## Screening of crystals of space group Cm for a given minimum direct gap

Which of 13 crystals of space group Cm has a minimum direct gap of 1.75 eV, within 0.10 eV? Minimum direct gap is calculated for one candidate at a time with PBEsol in VASP. The table lists the mean nearest-neighbour distance of every candidate, taken from earlier calculations.

```
candidate     mean nearest-neighbour distance (Å)
GaIn4BP6                                    2.327
In2SiSnO7                                   1.835
MgVPO6                                      1.654
Li2HgSiTeSe3                                2.419
Ga2Se2S                                     2.348
Ge4TeSe2S                                   2.625
RbGeI2Br                                    2.872
ScInBN3                                     1.770
KNO2                                        1.644
Hf3GeO8                                     1.971
Sc2Al3BN6                                   1.810
HfSiGeN4                                    1.872
ScGa4InN6                                   1.971
```

Earlier results for crystals of space group Cm show that those with a larger mean nearest-neighbour distance mostly have a smaller minimum direct gap. This guides the choice of candidates.

The first candidate is HfSiGeN4. Its minimum direct gap is 0.42 eV. Since the value is below the target, KNO2 is chosen for its smaller mean nearest-neighbour distance (1.644 Å). Result: 2.56 eV. Fitting a straight line to the last two points gives a mean nearest-neighbour distance of about 1.730 Å. ScInBN3, at 1.770 Å, is the nearest match left. It yields 1.80 eV. With 1.80 eV, ScInBN3 meets the target of 1.75 eV after three runs.